### Which biaxial strain in the (0001) plane sets the mean nearest-neighbour distance of ZrHfSeC (R3m) to a given value

Question: at what biaxial strain in the (0001) plane does the mean nearest-neighbour distance of ZrHfSeC (R3m) reach 2.468 Å, within 0.002 Å? I answered this with SevenNet-0 calculations in SevenNet 0.13.0. There are no runs outside -2.4, -1.2, 0, +1.2 and +2.4 %, so intermediate settings cannot be checked.

A first run at 0 % yields 2.442 Å.

The value so far is too low. Since stretching a crystal usually moves its atoms apart, the next setting to try is +1.2 %, which gives 2.454 Å.

The last two runs, joined by a straight line, reach the target at roughly +2.6 %. At +2.4 %, the nearest possible setting, the result is 2.467 Å.

That is close enough to 2.468 Å to be within the tolerance, so no further runs are needed.

For reference, here are the runs in the sequence they were done.

| strain (%) | mean nearest-neighbour distance (Å) |
|---|---|
| 0 | 2.442 |
| 1.2 | 2.454 |
| 2.4 | 2.467 |